Let's find the thickness of a film with (100) faces at which the band gap of MgSiO3 (C2/m) hits 3.163 eV, within 0.007 eV. We use CP2K 2026.2 with PBE for each run. Before any of this, the structures had already been relaxed with PBEsol. The settings we can run are 5.2, 10.3, 15.5 and 20.7 Å, and those are the only ones available to us.

At 10.3 Å, our first calculation comes out at 3.068 eV.

Too low so far, and one run doesn't tell us the direction. We try 15.5 Å next and get 3.145 eV.

The direction was right, the step was too small. So we continue to 20.7 Å and get 3.163 eV.

This result is close enough to the target of 3.163 eV, which ends the search.